Calculations with SCAN in GPAW 26.7.0 determine which pressure brings the Fermi velocity of Ta (bcc) to 6.36 ×10⁵ m/s, within 0.01 ×10⁵ m/s. For this search, runs are limited to 0, 1.5, 3 and 4.5 GPa.

The search starts at 0 GPa, which gives 6.26 ×10⁵ m/s.

Because the starting setting lies at the edge of the range and its result is too low, the remaining settings all lie on one side. Of these, 1.5 GPa is run next and yields 6.32 ×10⁵ m/s.

The last two runs define a straight line that meets the target at about 2.5 GPa. At 3 GPa, the nearest setting available, the result is 6.38 ×10⁵ m/s.

The search stops here without success. 6.36 ×10⁵ m/s falls between the results for 1.5 GPa and 3 GPa, which are adjacent settings, and neither comes within the tolerance. The nearest value, 6.38 ×10⁵ m/s, belongs to 3 GPa. Interpolating linearly gives about 2.5 GPa for the target.

The table below lists all runs described above in the order in which they were carried out.

```
pressure (GPa)  mean Fermi velocity (×10⁵ m/s)
0                                         6.26
1.5                                       6.32
3                                         6.38
```